The aim is to find the biaxial strain in the (001) plane at which the strain normal to the plane of MnAl2Co (P4/mmm) reaches 1.646 %, within 0.300 %. This is determined by calculations with SevenNet-0 in SevenNet 0.13.0. No settings other than -2.4, -1.2, +1.2 and +2.4 % are accessible to calculation.

Starting at +2.4 %, the calculation gives -2.418 %. At this stage the result was too low. It is known that a crystal that is stretched in a plane usually gets thinner across it. Accordingly, the search moved to +1.2 %, where the calculated value was -1.327 %. Drawing a straight line through the two latest results gives about -2.1 % for the target. The run is made at -2.4 %, the nearest available setting, and yields 3.537 %. A linear estimate from the last two runs places the target near -1.0 %. The closest available setting is -1.2 %, which gives 1.606 %. This satisfies the tolerance. In total the search comprised four runs.

The table below lists each run in the sequence in which it was performed.

| strain (%) | normal strain (%) |
|---|---|
| 2.4 | -2.418 |
| 1.2 | -1.327 |
| -2.4 | 3.537 |
| -1.2 | 1.606 |